**Finding the biaxial strain in the (001) plane that gives VF2 (rutile) a chosen mean nearest-neighbour distance**

At which biaxial strain in the (001) plane does the mean nearest-neighbour distance of VF2 (rutile) reach 2.1126 Å, within 0.0010 Å? We answer this with calculations using PBE+U in SIESTA. Runs can be done at -1, -0.5, 0, +0.5 and +1 %, and at no other setting.

The first setting tried is −1 %, which gives 2.1062 Å. The next run uses −0.5 % and gives 2.1133 Å. This choice follows from two facts: the value so far is too low, and stretching a crystal usually moves its atoms apart. The value is close enough to the target of 2.1126 Å, so no further run is needed. If we interpolate between the runs, the setting for exactly 2.1126 Å is about −0.549 %.